Step by step: reaching a chosen uniaxial stress in ZnS (zinc blende) by changing the strain along [001] under uniaxial stress

Using r2SCAN in the unnamed code, we calculate the uniaxial stress of ZnS (zinc blende) at several settings of the strain along [001] under uniaxial stress, looking for the one that gives 0.6 GPa within 0.1 GPa. Runs are available at -2, -1, +1 and +2 % and at no other settings.

The first run, at -2 %, gives -1.1 GPa.

The value so far is too low. We know that more stretching needs more tensile stress, so the next setting to try is -1 %. It gives -0.6 GPa.

A straight line through the last two runs reaches the target at about +1.4 %. The nearest available setting is +1 %, which gives 0.6 GPa.

This lies within the tolerance, so we are done.